The question is at which share of P replaced by As the mean nearest-neighbour distance of VP (NiAs type) reaches 2.393 Å, within 0.004 Å. I answered it with PBEsol calculations in VASP. The runs are limited to 0, 33.3, 50, 83.3 and 100 %.

I started at 33.3 %. That gives 2.381 Å. The result falls short of the target. One run can't tell me which way to move, so I tried 0 % as well. It came out at 2.370 Å. A linear estimate through the last two runs points to about 70 %. 83.3 % is the nearest setting available, and it gives 2.420 Å. Since the target falls between 33.3 % and 83.3 %, I tried 50 %. That gives 2.392 Å. That is close enough to the target of 2.393 Å, and I stopped there. By interpolation between the runs, 2.393 Å falls at about 51.2 %.